The question is at which pressure the effective hole mass of WMo3Te8 (Imm2) reaches 1.179 mₑ, within 0.009 mₑ. We answer it with optB88-vdW calculations in CP2K. Any run has to use one of 0, 1.5, 3, 4.5 and 6 GPa. Settings in between are not available.

The first calculation is at 3 GPa, and it gives 1.233 mₑ.

Too high, and with a single point the direction is unclear. A second run at 1.5 GPa gives 1.282 mₑ.

The linear estimate from the last two runs is about 4.7 GPa. The nearest setting we can use is 4.5 GPa: 1.203 mₑ.

A linear estimate through the last two runs points to about 5.4 GPa. We run the nearest setting, 6 GPa, and obtain 1.181 mₑ.

This is close enough to 1.179 mₑ, within the tolerance. The search ends after four runs.